Our task is to find the biaxial strain in the (100) plane at which HfSiCO6 (P1) has a volume per atom of 12.31 Å³, within 0.03 Å³. We shall do this by running PET-OMat-S+D3(BJ) calculations in UPET 0.3.1. Runs are possible at 0, +1, +2 and +3 %, and at no other settings in between or beyond these.

A first run at 0 % returns 11.95 Å³.

With the value currently too low, we can use the fact that stretching a crystal usually gives it more volume. This points us to +1 %, which gives 12.13 Å³.

Using a linear estimate based on the last two runs, the target should lie at about +2.0 %. We try +2 %, the nearest available setting, which gives 12.30 Å³.

This is within the tolerance, so the search ends here.